Adjusting the thickness of a film with (100) faces to obtain a target minimum direct gap for WO3 (P4/ncc)

Calculations with PBEsol in Quantum ESPRESSO were used to establish the thickness of a film with (100) faces at which WO3 (P4/ncc) attained a minimum direct gap of 1.9 eV, with a tolerance of 0.1 eV. The grid of settings comprised 5.3, 7.9, 10.5 and 13.2 Å only.

The first run, at 10.5 Å, gave 1.5 eV.

The value was too low. To establish which way to proceed, a second run was carried out at 7.9 Å, with the result 1.9 eV.

This agreed with the target of 1.9 eV within the tolerance, and no more runs were needed after two runs.